Using PBE in VASP 6.6.1, we look for the biaxial strain in the (001) plane at which TiSi2O6 (C222) has a mean nearest-neighbour distance of 1.659 Å, give or take 0.001 Å. The workflow supports runs at 0, +1, +2 and +3 % and at no other settings.

Our first run is at 0 % and gives 1.650 Å.

So far the result is too low. We know that stretching a crystal usually moves its atoms apart, and that points the search toward +2 %. The run with +2 % gave 1.656 Å.

The linear estimate from the last two runs is about +3.0 %. The nearest setting we can use is +3 %, and it gives 1.659 Å.

With that, the result is within the tolerance and the search is done.